This search looks for the strain along [11-20] under uniaxial stress at which the transverse strain of HfTi4N5 (R-3m) comes to −0.5 %, within 0.1 %. Each run uses SevenNet-l3i5 in SevenNet 0.13.0. Only the values -1.5, -0.75, +0.75 and +1.5 % can be sampled in the calculations.

The starting point is −0.75 %. It gives 0.2 %. The value so far is too high. We know that a crystal that is stretched in one direction usually shrinks across it. The next run therefore used +1.5 %. It gave −0.5 %. The value is within the tolerance. No further runs are needed. The search took two runs.